Among 13 films with (0001) faces, we looked for a crystal with an ionisation energy of 6.709 eV, within 0.100 eV. Each candidate was calculated separately with PBE in SIESTA 5.4.2. All structures used here had first been relaxed with PBEsol.

Earlier calculations had given the band gap for every candidate. The values were as follows.

| candidate | crystal structure | film | band gap (eV) |
|---|---|---|---|
| Al2O3(0001) | – | 11 Å, Al at the surface | 5.021 |
| Al3GaO6(0001) | – | 9 Å, Ga at the surface | 4.072 |
| MgTi2SnO6(0001) | – | 9 Å, Sn at the surface | 2.876 |
| GaInO3(0001) | R-3 | 9.4 Å | 1.986 |
| AlGaO3(0001) | R-3 | 4.4 Å | 2.951 |
| Y2O3(0001) | R-3c | 14.9 Å | 2.887 |
| GeSb2Te2Se2(0001) | R-3m | 13.0 Å | 0.492 |
| KMo3Te3(0001) | P6_3/m | 9.1 Å | 0.210 |
| MgTiO3(0001) | – | 9 Å, Mg at the surface | 3.675 |
| Ga2O3(0001) | R-3c | 9.0 Å | 2.915 |
| InCu3O2(0001) | R-3m | 6.5 Å | 0.946 |
| SiO2(0001) | P3_221 | 9.1 Å | 3.765 |
| MgTi2GeO6(0001) | – | 9 Å, Ge at the surface | 2.480 |

For films with (0001) faces, earlier results had shown that the band gap and the ionisation energy mostly rose together, with a larger band gap giving a higher ionisation energy. We relied on this when choosing.

Y2O3(0001) was taken first, and its ionisation energy came out at 3.275 eV. Since the value was too low, the next candidate had a larger band gap. This was Al2O3(0001), with a band gap of 5.021 eV, and it gave 6.644 eV. This was the crystal in question, found after two runs.